## Finding the share of Hf replaced by Zr that gives HfO2 (P4_2/nmc) a chosen volume per atom

The aim is to find the share of Hf replaced by Zr at which the volume per atom of HfO2 (P4_2/nmc) reaches 11.213 Å³, within 0.010 Å³. Calculations with r2SCAN in VASP are used to answer this. At settings other than 0, 25, 50 and 75 %, no runs could be done.

A first run at 50 % results in 11.126 Å³. Because the value is too low and one run gives no direction, a second calculation is done at 75 %. The result is 11.217 Å³. This meets the target within the tolerance, which ended the search.